Finding the right share of P replaced by Sb for the volume per atom of Mg6AsP3 (R-3m)

For Mg6AsP3 (R-3m), we want a volume per atom of 23.7 Å³ (within 0.3 Å³) and ask which share of P replaced by Sb gives it. Calculations with PET-OMat-S in UPET were used to find out. The runs were limited to 0, 33.3, 66.7 and 100 %, so no other settings were available to us.

The run at 66.7 % comes out at 25.9 Å³. The result is too high. With only one point the direction is unclear, so we checked 0 % as well: 22.4 Å³.

Following a straight line through the two latest points, the target should be at roughly 25 %. At 33.3 %, the closest setting available, we get 23.9 Å³. That lies within the tolerance of the target, so no more runs are needed.